Finding the thickness of a hydrogen-capped film with (110) faces at which SiC (zinc blende) reaches a target minimum direct gap

Here is how I found the thickness of a hydrogen-capped film with (110) faces at which SiC (zinc blende) has a minimum direct gap of 2.7 eV, to within 0.1 eV. All runs were done with PBEsol in VASP. Bear in mind that the calculations can be set up at 4.6, 6.2, 7.7 and 9.3 Å and at no other settings.

At 7.7 Å, the first calculation came out at 2.1 eV. It was too low, and without a second point I had no idea which way to go, so I ran 4.6 Å as well, giving 2.7 eV. Since this lies within the tolerance, the search was complete after two runs.